Searching crystals that contain cobalt for a target Sommerfeld coefficient

Which of 13 crystals that contain cobalt has a Sommerfeld coefficient of 1.363 mJ/(K²·mol of atoms), to within 0.300 mJ/(K²·mol of atoms)? Calculations with PBEsol+DMFT in w2dynamics, one candidate at a time, answer this. For the structures, we used geometries relaxed with r2SCAN. DMFT describes the paramagnet at 600 K. The maximum instantaneous d-shell moment of each candidate is already known from earlier calculations and is listed below.

| candidate | structure | max. instantaneous moment of a d shell (μB) |
|---|---|---|
| CoGe2 | rutile | 1.35 |
| CoPt | P4/mmm | 1.85 |
| TaAlCo2 | Heusler | 1.46 |
| TiNbCo4 | Pmma | 1.77 |
| AlGa2Co2 | P-3m1 | 1.36 |
| Al5CoRu4 | P4/mmm | 1.40 |
| CoNi2RuSi8 | R-3m | 1.34 |
| Al3Co | P6_3/mmc | 1.31 |
| Co2SiGe | P2_1 | 1.34 |
| Hf2Co | I4/mcm | 1.43 |
| TiV3Co8 | P-4m2 | 2.08 |
| Al8Co | I4/mmm | 1.39 |
| VCo3 | Cu3Au type | 1.84 |

In earlier work on crystals that contain cobalt, the Sommerfeld coefficient has generally been larger where the maximum instantaneous d-shell moment is larger, so we pick candidates with that in mind. A first calculation, for CoPt, yields a Sommerfeld coefficient of 22.580 mJ/(K²·mol of atoms). Too high, then, so we look for a smaller maximum instantaneous d-shell moment and pick Al3Co (1.31 μB). The result is 0.473 mJ/(K²·mol of atoms). The result is too low. Choosing a larger maximum instantaneous d-shell moment, we take CoGe2, whose maximum instantaneous d-shell moment is 1.35 μB, and get 1.383 mJ/(K²·mol of atoms). CoGe2 meets the target with 1.383 mJ/(K²·mol of atoms), after three runs in all.